Suppose we need a crystal with a density of 2.87 g/cm³, within 0.09 g/cm³, and we have 11 crystals that contain aluminium to choose from. The density is calculated with rev-vdW-DF2 in VASP 6.6.1, one candidate at a time. To guide the search, we use the mean atomic mass, which is already known for every candidate and is listed in the following table.

| candidate | structure | mean atomic mass (u) |
|---|---|---|
| AlFeCl2O2 | Pmm2 | 31 |
| AlGa2Sb3As4P2 | Cm | 74 |
| AlSe | R3m | 53 |
| AlB7As8 | Pmm2 | 44 |
| AlB3As2N2 | Pmm2 | 30 |
| Al3B3SbN5 | Cm | 25 |
| AlPSe3 | R-3 | 59 |
| Al2Ge2Se5 | P-3m1 | 66 |
| AlInPI | P4mm | 75 |
| AlB5P2N4 | Amm2 | 17 |
| AlB5As6 | Pm | 44 |

A helpful pattern comes from earlier results for crystals that contain aluminium: when the mean atomic mass is higher, the density is mostly higher too. We use this to decide where to look. For AlB5P2N4, the first candidate, the result is 2.32 g/cm³. This is too low, so we next try a crystal with a higher mean atomic mass: AlB3As2N2, whose mean atomic mass is 30 u. It gives 3.61 g/cm³. Estimate by straight line: mean atomic mass ≈ 23 u. Next Al3B3SbN5 (25 u): 2.84 g/cm³. So this is the crystal we were looking for, with a result close enough to 2.87 g/cm³. The search took three runs.